**Density across crystals that contain copper**

The question is which of 16 crystals that contain copper has a density of 5.413 g/cm³, within 0.200 g/cm³. I calculated the density for one candidate at a time, with PBEsol in VASP 6.6.1.

The candidates and their known mean atomic mass:

```
candidate     structure  mean atomic mass (u)
Ni2CuSn            Ama2                    75
K2CuPbBr6         Fm-3m                    83
Ti3Ta2CuRu4        P4mm                    97
Cu2F3              R-3c                    37
Cu4Hg2GeSnS8       Amm2                    69
CaCuAs         P6_3/mmc                    60
CoCuSi2          Pmc2_1                    45
ScZr2CuO6         I-42m                    39
ZnCuAgSnS4          I-4                    60
CaZn2Cu3           Cmmm                    60
NiCu                 C2                    61
In4Cu3Au           P3m1                   106
SrZn3Cu2         P6/mmm                    68
Al2CuAg            P2/m                    56
TiNbCu2            Pmmm                    67
Zr3Al3Cu2Pt       P-62m                    75
```

I went by a trend seen in earlier results for crystals that contain copper. Those with a higher mean atomic mass mostly have a higher density.

The search began with Ti3Ta2CuRu4. That gives 11.086 g/cm³. That is too high. So the next candidate has a lower mean atomic mass: CoCuSi2, at 45 u. It gives 6.088 g/cm³. The result is above the target. I moved to a crystal with a lower mean atomic mass, ScZr2CuO6 with 39 u. It comes out at 5.244 g/cm³. With 5.244 g/cm³, ScZr2CuO6 is within the tolerance. The search ended after three runs.